Target: a volume per atom of 16.605 Å³ for TlPd5As (P4/mmm), within 0.006 Å³. To get there, the strain along [100] under uniaxial stress is changed and each run is calculated in VASP 6.6.1 with r2SCAN. We can set up runs at -2, -1, 0, +1 and +2 % and at no other setting.

At -2 % the result is 16.513 Å³. So far the value is too low. Known from physics: stretching a crystal usually gives it more volume. Next run uses -1 % and gives 16.539 Å³. The last two runs, joined by a straight line, put the target near +1.5 %. Next is +2 %, the nearest available, with 16.643 Å³. A straight line through the last two runs reaches the target at about +0.9 %. The nearest available setting is +1 %, which gives 16.604 Å³. That is within the tolerance of the target, so the search stops here.

All runs described above are listed below in the order they were made.

| strain (%) | volume per atom (Å³) |
|---|---|
| -2 | 16.513 |
| -1 | 16.539 |
| 2 | 16.643 |
| 1 | 16.604 |